We looked for the pressure that brings the volume per atom of Si2GeN4 (Pm) to 10.81 Å³ (tolerance 0.03 Å³), calculating with PET-OMat-S in UPET 0.3.1. The settings open to us are limited to 0, 5, 10 and 15 GPa.

Starting at 15 GPa, we obtain 10.59 Å³. Pressure lowers the volume per atom, as is well established. With the value too low, the search moves to 5 GPa and obtains 11.03 Å³. From the last two runs, a linear estimate gives roughly 10.0 GPa. The run at 10 GPa, the closest available, yields 10.80 Å³. That falls within the tolerance, which ends the search after three runs.